**A search among crystals that contain boron for a given effective hole mass**

This page tracks a search through 10 crystals that contain boron for an effective hole mass of 0.22 mₑ within 0.02 mₑ, with each candidate calculated separately in GPAW at the SCAN level.

Below is the minimum direct gap of every candidate as obtained in earlier calculations.

```
candidate  structure  minimum direct gap (eV)
InBN2           P3m1                      1.2
B2Te5           I4/m                      1.2
BP          wurtzite                      3.1
BN          wurtzite                      9.0
AlBN2           P3m1                      5.6
GaBAsP          Pmm2                      0.7
GaBP2           P3m1                      1.3
CuBSe2         I-42d                      1.7
GaBN2           P3m1                      3.6
ScBN2           P3m1                      2.5
```

Since earlier results for crystals that contain boron show that those with a larger minimum direct gap mostly have a larger effective hole mass, we let the minimum direct gap guide which candidate comes next. A first calculation for BP gives an effective hole mass of 0.35 mₑ. The target lies below this value. The next crystal should have a smaller minimum direct gap, and CuBSe2, at 1.7 eV, is chosen. Its result is 0.41 mₑ. Contrary to the rule of thumb, CuBSe2 takes us further from the target, which shows that the minimum direct gap alone does not decide the outcome. We carry on from here. Because the result is too high, we choose GaBAsP next, whose minimum direct gap of 0.7 eV is smaller. Its value is 0.22 mₑ. With 0.22 mₑ, GaBAsP meets the target of 0.22 mₑ, and the search ends after three runs.